# Choosing the share of Bi replaced by Sb for a set volume per atom in InBi (P4/nmm)

The question is which share of Bi replaced by Sb brings the volume per atom of InBi (P4/nmm) to 28.0 Å³ within 0.1 Å³. It is answered by runs with PBEsol in VASP. The available settings are limited to 0, 25, 50, 75 and 100 %.

A first calculation at 100 % yields 27.5 Å³.

At the extreme setting of the first run, the value is too low. This leaves settings on one side only. The search moves to 50 %. It gives 28.4 Å³.

By a straight line through the last two results, the target lies at about 72 %. The nearest setting available is 75 %. There the result is 28.0 Å³.

With 28.0 Å³ at 75 %, the target of 28.0 Å³ is met.